Finding the share of N replaced by As that gives AlIn2N3 (Cmc2_1) a chosen density

Which share of N replaced by As gives AlIn2N3 (Cmc2_1) a density of 5.89 g/cm³? A deviation of up to 0.05 g/cm³ is accepted. The density is calculated with PBE in VASP. Calculations can be done for 0, 33.3, 50, 83.3 and 100 % and for no other setting.

At 100 %, the result is 4.86 g/cm³. The result is too low, and the first run sat at the edge of the range. So only one direction is left. Running 83.3 % gives 5.05 g/cm³. The linear estimate from the last two runs is about 9 %. We take 0 %, the nearest available, and obtain 5.89 g/cm³. This meets the target, 5.89 g/cm³, within the tolerance. The search took three runs.